I looked for the biaxial strain in the (111) plane that brings the mean nearest-neighbour distance of CuBr (zinc blende) to 2.4871 Å, within 0.0020 Å, using PBE in Quantum ESPRESSO. Only -1, 0, +1 and +2 % are available as settings for the runs, so intermediate values can't be checked directly.

The first run, at 0 %, gives 2.4784 Å.

The value so far is too low. Since stretching a crystal usually moves its atoms apart, the next setting to try is +1 %, which gave 2.4861 Å.

This one is inside the tolerance, which ends the search.